### Mean nearest-neighbour distance of CaF2 (fluorite) as a function of share of Ca replaced by Mg

Using PW91 in VASP, I searched for the share of Ca replaced by Mg at which CaF2 (fluorite) has a mean nearest-neighbour distance of 2.3320 Å, within 0.0200 Å. I can only run the calculation at the following settings: 0, 25, 50, 75 and 100 %.

I started at 0 %, which gives 2.3773 Å. My first run used a setting at one end of the range, and its value came out too high. That leaves only the settings on one side, so I ran 50 % next. It gives 2.2388 Å. A straight line through the last two runs reaches the target at about 16 %. The nearest setting available is 25 %, which gives 2.2729 Å. I stopped without a setting that matches. The target, 2.3320 Å, falls between the results at 0 % and 25 %, which are adjacent, and neither is close enough. The nearest result belongs to 0 % and is 2.3773 Å. Joining the two results by a straight line, I estimate that 2.3320 Å would be reached at about 11 %.